The question for AlIn2P3 (P3m1) is at which strain along [0001] under uniaxial stress its transverse strain reaches −0.17 %, within 0.03 %. We answer it with PBE calculations in SIESTA 5.4.2. We can run the calculation at -1.6, -0.8, +0.8 and +1.6 %, but not at settings between these values.

Our first calculation was done at −1.6 %. It gives 0.36 %.
Our current value was too high. Physics helps here: a crystal that is stretched in one direction usually shrinks across it. That fixes the side of the next setting, +0.8 %, and the run there gave −0.17 %.
The value is within the tolerance, and we stopped the search at this point, after two runs in total.